**Search for the share of P replaced by As at which MnCoP (P-62m) reaches a target maximum atomic spin moment**

At which share of P replaced by As does the maximum atomic spin moment of MnCoP (P-62m) reach 2.918 μB, within 0.020 μB? Calculations with PBE in VASP answer this. Calculations can be run at 0, 33.3, 66.7 and 100 % only.

The first run, at 66.7 %, gives 3.002 μB.
Too high, with no direction known from one run. A second run at 33.3 % yields 2.928 μB.
That meets the target: 33.3 %, with 2.928 μB.